**A search among indium-doped crystals for a prescribed substitution energy**

From a pool of 17 indium-doped crystals, one candidate at a time is calculated with PET-OMat-S in UPET, with the goal of finding a substitution energy of -3.38 eV to within 0.20 eV.

For each candidate, the change in volume per atom is already available from earlier calculations and is reported below.

```
candidate,crystal structure,defect,change in volume (%)
CdGeP2,R3m,"In-doped, cell of 28 atoms",0.86
Mg3B2O6,Pnnm,"In-doped, cell of 44 atoms",1.81
LiAg,R-3m,"In-doped, cell of 32 atoms",1.56
BaSrTi2O6,Amm2,"In-doped, cell of 30 atoms",3.04
CoSi,P2_13,"In-doped, cell of 32 atoms",2.92
Ba2TiSnO6,Fm-3m,"In-doped, cell of 40 atoms",0.84
Al2GaN3,Cmc2_1,"In-doped, cell of 24 atoms",2.82
NaZrAl4,Pm,"In-doped, cell of 24 atoms",1.90
Nb2AlC,P6_3/mmc,"In-doped, cell of 32 atoms",1.14
Ge3Sn,P6_3mc,"In-doped, cell of 32 atoms",1.29
Ag2O3,Fdd2,"In-doped, cell of 30 atoms",0.40
Si5GeSnC5,P3m1,"In-doped, cell of 36 atoms",2.94
ZrHfS4,P2_1/m,"In-doped, cell of 24 atoms",1.37
MgZn2CdS4,R3m,"In-doped, cell of 32 atoms",1.75
MgZnSe2,P3m1,"In-doped, cell of 36 atoms",1.90
Y3Ti3Al2C2,P4mm,"In-doped, cell of 30 atoms",0.55
Ge3Sn2,Cm,"In-doped, cell of 30 atoms",1.31
```

Among indium-doped crystals, previous calculations show that a larger change in volume per atom generally accompanies a higher substitution energy. The selection is informed by this correlation.

The initial calculation, for In-doped Si5GeSnC5, returns a substitution energy of 1.58 eV. Since the result lies above the target, the next candidate should have a smaller change in volume per atom. The choice is In-doped Nb2AlC (1.14 %), giving 0.50 eV. The result is above the target, so In-doped Ag2O3, with a smaller change in volume per atom of 0.40 %, is calculated next and gives -3.44 eV. This crystal thus satisfies the target, and the search ends after three runs in total.